At which pressure does the band gap of AlAgS2 (I-42d) come to 1.96 eV, within 0.01 eV? We answer this with PBEsol calculations in VASP. At present, runs can be done only at 0, 1, 2 and 3 GPa.

Starting at 0 GPa gives 1.83 eV. Since the first run, at an extreme setting, came out too low, settings on only one side are left. Next: 1 GPa, giving 1.88 eV.

By a straight line through the last two points, the target lies near 2.6 GPa. At 3 GPa, the closest available, the result is 1.96 eV. This is within tolerance of the target, so the search ends.